For VPt (Pmma), the strain along [010] under uniaxial stress giving a mean nearest-neighbour distance of 2.6568 Å, within 0.0010 Å, was sought. The runs used r2SCAN+SOC in the unnamed plane-wave code. Runs were available for -1.6, -0.8, 0, +0.8 and +1.6 %, and only for these.

At 0 %, the starting point, the result was 2.6616 Å.

It is known that stretching a crystal usually moves its atoms apart. With the value too high, −1.6 % was chosen next and gave 2.6359 Å.

Since the results at −1.6 % and 0 % bracketed the target, the next run was at −0.8 %, which lies between them. The result was 2.6573 Å.

This was within the tolerance, and the search ended after three runs.